Selection from crystals of two elements on the basis of mean nearest-neighbour distance

Which of 13 crystals of two elements has a mean nearest-neighbour distance of 2.799 Å, within 0.030 Å? Candidates are calculated one by one, using r2SCAN+D3(BJ)-ATM in the unnamed code. Each candidate's mean atomic mass is known in advance, as shown here.

| candidate | structure | mean atomic mass (u) |
|---|---|---|
| AuSn | NiAs type | 157.84 |
| SiS2 | P3_221 | 30.74 |
| AlN | rock salt | 20.49 |
| InAu | NiAs type | 155.89 |
| ZnTe | zinc blende | 96.49 |
| MoP | WC type | 63.46 |
| AuPd | R-3m | 151.69 |
| TiSe2 | I4_1/amd | 68.60 |
| PdPt | R-3m | 150.75 |
| AlP | zinc blende | 28.98 |
| CdS | wurtzite | 72.23 |
| SnO2 | fluorite | 50.24 |
| SnO2 | P3_221 | 50.24 |

For crystals of two elements, previous results indicate that the mean nearest-neighbour distance is mostly larger where the mean atomic mass is higher. The choice of the next candidate follows this trend. The first calculation, for AlP, yields 2.365 Å. This is below the target, so a crystal with a higher mean atomic mass was chosen next: ZnTe, whose mean atomic mass is 96.49 u. It gives 2.635 Å. The last two results, joined by a straight line, point to a mean atomic mass of about 137.50 u. PdPt, with 150.75 u, is the closest remaining candidate and gives 2.756 Å. Next comes AuSn, chosen for its higher mean atomic mass of 157.84 u because the last result was too low, and it yields 2.830 Å. Being too high, this points towards a lower mean atomic mass. The candidate AuPd, with a mean atomic mass of 151.69 u, gives 2.822 Å. This crystal meets the requirement, and no further candidates need checking.